This search seeks the biaxial strain in the (001) plane for which W3SnSe2S6 (Pm) has a density of 6.951 g/cm³, with a tolerance of 0.020 g/cm³. Each run is a PBE+D3(BJ) calculation performed in VASP. Within this study, a crystal can be evaluated at 0, +1, +2 and +3 % only.

The initial setting is +1 %. This gives 7.172 g/cm³. The result up to this point is too high. Given that stretching a crystal usually lowers its density, the setting +3 % is examined next. It gives 6.950 g/cm³. This is within the tolerance around the target, and no further runs are needed. The search required two runs in total. Exactly 6.951 g/cm³ would, by interpolation between the runs, correspond to a setting of about +2.99 %.